### Band gap screening across crystals that contain magnesium

Which of these 10 crystals that contain magnesium reaches a band gap of 5.250 eV, to within 0.200 eV? Candidates were calculated one by one, r2SCAN in GPAW 26.7.0. Candidates with their known mean atomic mass:

```
candidate                  mean atomic mass (u)
MgHCl (P6_3/mmc)                          20.25
Mg3CdSe4 (Cm)                             62.65
MgAg2GeSe4 (Ama2)                         78.57
MgH4Cl2O2 (C2/m)                          14.58
NaMgF3 (cubic perovskite)                 20.86
Mg3SeS2 (R3)                              36.00
MgAg3 (Cu3Au type)                        86.98
NaMg2AlSe4 (I-42m)                        51.81
MgZnSi2O6 (Cm)                            24.18
MgZnO2 (P3m1)                             30.42
```

The choice is guided by earlier results for crystals that contain magnesium, where a higher mean atomic mass mostly came with a smaller band gap. The calculated band gap of MgAg2GeSe4, the first candidate, is 0.000 eV. Below target, so the next candidate has a lower mean atomic mass: MgHCl at 20.25 u. It gives 3.754 eV. That is below target. Next is MgH4Cl2O2, with a lower mean atomic mass of 14.58 u. Result: 6.142 eV. Nothing found. Going by the data collected and the rule the search follows, the window for mean atomic mass is 14.58 u to 20.25 u, and no remaining candidate sits inside it. The nearest value came from MgH4Cl2O2: 6.142 eV.